In this part we want to find the strain along [0001] under uniaxial stress at which the minimum direct gap of GaInO3 (R32) reaches 1.796 eV, within 0.007 eV. To answer this we ran calculations with PBEsol in VASP. Our choice was restricted to the settings we could actually run, which were -1.5, -0.75, 0, +0.75 and +1.5 %.

The first run, at 0 %, gives 1.777 eV. Since this is too low and we do not yet know which way the value changes, we also ran -1.5 %, which gives 1.843 eV. Following a straight line through the two latest points, the target should be at roughly -0.43 %. At -0.75 %, the closest setting available, we get 1.812 eV. We could not find a setting that hits 1.796 eV within the tolerance. It sits between the results of the neighbouring settings -0.75 % and 0 %. Of these, -0.75 % comes closest with 1.812 eV. Drawing a straight line between them suggests the target would be reached at about -0.41 %.

All of the runs described so far are summarised in the table below, in the order in which they were made.

```
strain (%)  minimum direct gap (eV)
0                             1.777
-1.5                          1.843
-0.75                         1.812
```